The task is to find which of 13 crystals that contain zinc has a mean nearest-neighbour distance of 2.45 Å, within 0.03 Å. Single-candidate runs with PBEsol in GPAW 26.7.0 are used. Candidates and their known mean atomic mass:

| candidate | mean atomic mass (u) |
|---|---|
| ZnO (P6_3mc) | 40.7 |
| Zn2Hg4Te3Se3 (Pm) | 129.4 |
| Mg3Zn3Se5S (P3m1) | 58.0 |
| Y2ZnSe4 (spinel) | 79.9 |
| MgZn7 (P-6m2) | 60.2 |
| Zn2Hg2SeS3 (P3m1) | 88.4 |
| TiZn2GeO6 (R3) | 34.7 |
| Ba2ZnWO6 (Fm-3m) | 62.0 |
| ZnGeN2 (P3m1) | 41.5 |
| V4Zn5 (I4/mmm) | 59.0 |
| ScZnSi (P-6m2) | 46.1 |
| MgZnSn2O4 (P4/mmm) | 48.9 |
| Zn2TeS (P3m1) | 72.6 |

For crystals that contain zinc, earlier results indicate that the mean nearest-neighbour distance is mostly larger when the mean atomic mass is higher. This is used to select candidates. Starting with MgZn7 gives 2.72 Å. Too high. Moving to a lower mean atomic mass, TiZn2GeO6 (34.7 u) is calculated next and gives 1.91 Å. Linear estimate from the last two points: target at a mean atomic mass of about 51.7 u. Closest remaining candidate: MgZnSn2O4, at 48.9 u. Result: 2.33 Å. From the last two results, a linear estimate places the target at a mean atomic mass of about 53.0 u. The candidate nearest to this is Mg3Zn3Se5S, with a mean atomic mass of 58.0 u. It gives 2.46 Å. This meets the target within the tolerance, and the search among the crystals ends here.